### A search among crystals of two elements for a chosen Young's modulus

We look among 12 crystals of two elements for one with a Young's modulus of 454.20 GPa, within 20.00 GPa. The Young's modulus is calculated with PBE+D3 in CP2K, one candidate after another.

The table below lists the mean nearest-neighbour distance of each candidate, as known from earlier calculations.

<table>
<tr><th>candidate</th><th>mean nearest-neighbour distance (Å)</th></tr>
<tr><td>SiC (wurtzite)</td><td>1.885</td></tr>
<tr><td>Ba2S3 (I4_1md)</td><td>2.717</td></tr>
<tr><td>AlAs (zinc blende)</td><td>2.469</td></tr>
<tr><td>CdTe (zinc blende)</td><td>2.833</td></tr>
<tr><td>SiC (zinc blende)</td><td>1.888</td></tr>
<tr><td>BAs (zinc blende)</td><td>2.076</td></tr>
<tr><td>GaAs (zinc blende)</td><td>2.481</td></tr>
<tr><td>InAs (zinc blende)</td><td>2.664</td></tr>
<tr><td>Ge9Sn (Imm2)</td><td>2.511</td></tr>
<tr><td>SnS2 (Fd-3m)</td><td>2.610</td></tr>
<tr><td>Li3Ga (Fm-3m)</td><td>2.715</td></tr>
<tr><td>GeC (zinc blende)</td><td>1.992</td></tr>
</table>

For crystals of two elements, earlier results indicate that the Young's modulus is mostly lower where the mean nearest-neighbour distance is larger. The choice of candidates follows this trend.

1. For InAs, the first candidate, the calculation yields 63.95 GPa.
2. This is too low, so the next candidate should have a smaller mean nearest-neighbour distance. We take SiC (wurtzite), with a mean nearest-neighbour distance of 1.885 Å, and obtain 447.34 GPa.

The result agrees with the target within the tolerance, so the search ends with this crystal.